The target is a mean nearest-neighbour distance of 2.9591 Å, with a tolerance of 0.0300 Å. There are 9 crystals that contain tin to choose from. We calculate them one at a time, with rVV10 in the unnamed code.

The mean atomic mass does not need to be calculated. The table below gives it for every candidate.

```
candidate    structure  mean atomic mass (u)
SiSnTe          P4/nmm                    91
SnPS3               Pc                    49
Mo3GeSnC3         P3m1                    64
TiSn2TeSeS4         Cm                    69
SnHCl2          P2_1/c                    48
VPtSnS6             Cm                    62
MoSn4S10         P-3m1                    59
Hf3SnS8          P-3m1                    76
GeSnI2Br2         P2/m                   101
```

We can use earlier results for crystals that contain tin. In these, a higher mean atomic mass usually comes with a larger mean nearest-neighbour distance. So the mean atomic mass helps us choose. We start with SnPS3. The calculation gives 2.2192 Å. The result is below what we want. We turn to SiSnTe, which has a higher mean atomic mass of 91 u. Its calculation gives 2.9620 Å. Here we have found the crystal we were looking for. No more candidates need checking.